# Films that contain tellurium: selection by surface energy

Target: a surface energy of 0.229 J/m², within 0.020 J/m², among 11 films that contain tellurium. Each candidate is calculated separately with PBE in SIESTA.

For each candidate, the mean nearest-neighbour distance from earlier calculations is as follows.

| candidate | crystal structure | film | mean nearest-neighbour distance (Å) |
|---|---|---|---|
| Pb2TeS(110) | P4/mmm | 6.3 Å | 2.90 |
| InTe(100) | I4/mcm | 8.6 Å | 3.02 |
| MgTe(10-10) | wurtzite | 4.0 Å | 2.77 |
| CdTe(110) | rock salt | 8.6 Å | 2.89 |
| IrTe2(11-20) | CdI2 type | 9.8 Å | 2.62 |
| ZnTe(10-10) | wurtzite | 11.3 Å | 2.66 |
| PtTeS(11-20) | P3m1 | 5.8 Å | 2.47 |
| Ga2Te5(100) | I4/m | 3.9 Å | 2.73 |
| NaBiTe2(11-20) | R-3m | 4.5 Å | 2.97 |
| NiPdTeSe(11-20) | P3m1 | 7.9 Å | 2.51 |
| Na6SiTe(11-20) | P-6m2 | 5.3 Å | 2.99 |

Among films that contain tellurium, a larger mean nearest-neighbour distance mostly goes with a lower surface energy, according to earlier results. The choice of the next candidate follows this trend.

1. Run 1: NiPdTeSe(11-20), surface energy 0.493 J/m².
2. Since the result exceeds the target, the search turns to Ga2Te5(100), whose mean nearest-neighbour distance is larger, at 2.73 Å. Its result is 0.306 J/m².
3. From the last two results, a linear estimate places the target at a mean nearest-neighbour distance of about 2.82 Å. The candidate nearest to this is MgTe(10-10), with a mean nearest-neighbour distance of 2.77 Å. It gives 0.283 J/m².
4. A straight line through the last two results puts the target at a mean nearest-neighbour distance of about 2.86 Å. Of the remaining candidates, CdTe(110) comes nearest (2.89 Å). It gives 0.318 J/m².
5. Contrary to the rule, CdTe(110) lies further from the target than the previous candidate, so the mean nearest-neighbour distance does not determine the result alone. Since the result exceeds the target, the search turns to NaBiTe2(11-20), whose mean nearest-neighbour distance is larger, at 2.97 Å. Its result is 0.248 J/m².

This meets the target within the tolerance, and the search among the crystals ends here.